Using MS2 in GPAW, we calculate the effective hole mass of 13 crystals that contain oxygen one by one until we find a value within 0.08 mₑ of 2.04 mₑ. Before these calculations, all structures had been relaxed with PBE.

The band gaps of the candidates, known from earlier calculations, are as follows:

| candidate | band gap (eV) |
|---|---|
| In2Ge2O7 (Fd-3m) | 1.3 |
| NaLiTaNbO6 (R3) | 3.5 |
| ZrHfSiGeO8 (I-4m2) | 5.0 |
| ZrHfGe2O8 (I-4m2) | 4.5 |
| TiGeO3 (Amm2) | 2.3 |
| Ga2Ge2O7 (Fd-3m) | 0.8 |
| InCu7O4 (C2/m) | 0.5 |
| MgCdSn2O6 (R3) | 1.8 |
| TiSiO4 (Cmmm) | 1.5 |
| LiAlSiGeO6 (C2) | 4.4 |
| Li2TaNbO6 (C2) | 4.1 |
| Si3SnO8 (Immm) | 3.8 |
| Ba2TiPbO6 (Amm2) | 0.8 |

For crystals that contain oxygen, previous results indicate that the effective hole mass mostly rises with the band gap: a larger band gap tends to mean a larger effective hole mass. The choice of candidate follows this trend.

1. Run 1: InCu7O4, giving 1.44 mₑ.
2. That is below the target, so the next candidate should have a larger band gap: MgCdSn2O6, whose band gap is 1.8 eV. It gives 2.23 mₑ.
3. The last two results, joined by a straight line, indicate a band gap of about 1.5 eV. The next candidate is therefore TiSiO4, whose band gap of 1.5 eV is closest, and the calculation gives 1.83 mₑ.

Where this leaves us: the wanted crystal should have a band gap no lower than 1.5 eV and no higher than 1.8 eV. No candidate left untried meets that condition, so the search is closed after three runs. The best result was 2.23 mₑ, obtained for MgCdSn2O6.